The task is to find the biaxial strain in the (0001) plane at which ScInO3 (R32) has a density of 5.65 g/cm³, within 0.01 g/cm³, using r2SCAN in VASP 6.6.1. Calculations are available only at the following settings: -1, 0, +1 and +2 %.

Starting at 0 %, the value comes out as 5.59 g/cm³. The result is too low, and because stretching a crystal usually lowers its density, the next setting is −1 %. It yields 5.65 g/cm³. The target of 5.65 g/cm³ is thus met within the tolerance, and the search stops here.